Determination of the strain along [0001] under uniaxial stress at which Ba3SrNb2O9 (P-3m1) attains a target band gap

The strain along [0001] under uniaxial stress at which the band gap of Ba3SrNb2O9 (P-3m1) reaches 5.552 eV, within 0.008 eV, was sought by calculations at the GLLB-SC level with GPAW. All structures had been relaxed previously, using PBEsol. For this search, computations are limited to the settings -2, -1, 0, +1 and +2 %.

Initially, +1 % was used, and 5.643 eV was obtained.

The first value lies above the target. To establish which way to proceed, a second run was carried out at 0 %. The result was 5.613 eV.

Drawing a straight line through the last two points yields about −2.0 % for the target. The next run was therefore performed at −2 %, giving 5.535 eV.

The target falls between the values obtained at −2 % and 0 %. An intermediate run at −1 % gave 5.576 eV.

The target of 5.552 eV is bracketed by the results for −2 % and −1 %, two neighbouring settings, yet it is not met within the tolerance by either. Of the two, −2 % comes closest, with 5.535 eV. If a straight line is drawn between the results, the target is reached at about −1.6 %.